Search for a target density among crystals of two elements

Calculations with PBE in VASP, carried out for one candidate at a time, are used to find which of 12 crystals of two elements has a density of 2.1 g/cm³ within 0.4 g/cm³.

Already known for all candidates is the mean atomic mass, shown in the table below.

| candidate | structure | mean atomic mass (u) |
|---|---|---|
| Be6S | P31m | 12.3 |
| Ge3P4 | Cc | 48.8 |
| Mg2Cl3 | R-3m | 31.0 |
| TaC | rock salt | 96.5 |
| K3H | P6/mmm | 29.6 |
| Ni4Cu | I4/m | 59.7 |
| CuH3 | ReO3 type | 16.6 |
| HfB2 | fluorite | 66.7 |
| HfB | P-3m1 | 94.7 |
| Rh3B | Cu3Au type | 79.9 |
| CsZn | CsCl type | 99.1 |
| B5N | F-43m | 11.3 |

Earlier calculations on crystals of two elements indicate that mean atomic mass and density mostly rise together: a higher mean atomic mass usually accompanies a higher density. The candidates are chosen accordingly.

Calculated first, CsZn has a density of 3.4 g/cm³. The value lies above the target. The search therefore moves to HfB, with a lower mean atomic mass of 94.7 u, and obtains 11.1 g/cm³. The calculation for HfB contradicts the rule of thumb, moving the result away from the target. Other factors besides the mean atomic mass play a role, and the search continues. A result above the target calls for a crystal with a lower mean atomic mass. The next candidate, K3H (29.6 u), gives 0.8 g/cm³. Following a straight line through the two most recent results leads to a mean atomic mass near 37.8 u. The next candidate is therefore Mg2Cl3, at 31.0 u, giving 2.3 g/cm³. This crystal thus meets the target of 2.1 g/cm³ within the tolerance and ends the search after four runs.